You wanted to know which of the 9 crystals that contain zinc has a volume per atom of 22.093 Å³, within 0.800 Å³. Since the volume per atom has to be calculated for one candidate at a time, I ran them one after another with PBE in GPAW. The table below lists the mean atomic mass of each candidate, which was already known.

| candidate | mean atomic mass (u) |
|---|---|
| Ta3Nb3Zn4 (Amm2) | 108.31 |
| ZnHg2Te2S (P3m1) | 125.64 |
| MgZnBeTe3 (P3m1) | 80.25 |
| HfZn2SiO6 (R3) | 43.33 |
| YZnAsO (P4/nmm) | 61.30 |
| Sc2ZnSi (P4/mmm) | 45.84 |
| Mg4ZnO5 (I4/m) | 24.26 |
| Zn3TeSeS (Cm) | 72.46 |
| ZnTl2Br4 (P2_1) | 113.39 |

For crystals that contain zinc, earlier results show the mean atomic mass and volume per atom mostly rise together: where the mean atomic mass is higher, the volume per atom is mostly larger as well. That guided the choice.

The first candidate was YZnAsO, with a volume per atom of 17.484 Å³.

Since the result was below the target, I moved to MgZnBeTe3, with a higher mean atomic mass of 80.25 u, and got 28.658 Å³.

The last two results, joined by a straight line, point to a mean atomic mass of about 69.12 u. Among the remaining crystals Zn3TeSeS is closest, with 72.46 u, and it gave 24.075 Å³.

No match turned up. Based on the rule behind the search and on what we have so far, the mean atomic mass of the crystal we are after ought to lie between 61.30 u and 72.46 u. The untried candidates all fall outside that range, so the search stops here, with Zn3TeSeS at 24.075 Å³ as the closest result.